## Finding the biaxial strain in its plane that gives W3MoSe8 (single layer) a set minimum direct gap

At which biaxial strain in its plane does W3MoSe8 (single layer) reach a minimum direct gap of 1.30 eV, within 0.02 eV? r2SCAN calculations in GPAW answer this. Only the settings 0, +1, +2 and +3 % are available for runs.

A first run at 0 % yields 1.59 eV. With the extreme setting the value is too high, which leaves settings on one side only. +2 % comes next and gives 1.38 eV.

A straight line through the last two runs reaches the target near +2.8 %. The nearest available setting, +3 %, gives 1.29 eV. This matches 1.30 eV within the tolerance. The search ends after three runs.

The table lists every run above in order of execution.

```
strain (%),minimum direct gap (eV)
0,1.59
2,1.38
3,1.29
```